# Tuning the density of MgCd2HgSe4 (I-42m) by biaxial strain in the (001) plane

For MgCd2HgSe4 (I-42m), we look for the biaxial strain in the (001) plane that gives a density of 5.671 g/cm³ within 0.005 g/cm³, using OFR2 calculations in VASP. Runs are possible only at -2.4, -1.2, 0, +1.2 and +2.4 %, and the search therefore stays within this set.

The first run, at +2.4 %, gives 5.662 g/cm³. The current value is too low. Since stretching a crystal usually lowers its density, the search moves to +1.2 %, which gives 5.688 g/cm³. No setting meets the tolerance. The results for +1.2 % and +2.4 %, which are neighbours, bracket the target of 5.671 g/cm³. We report +2.4 %, with 5.662 g/cm³, as the closest, and linear interpolation places the target near +2.0 %.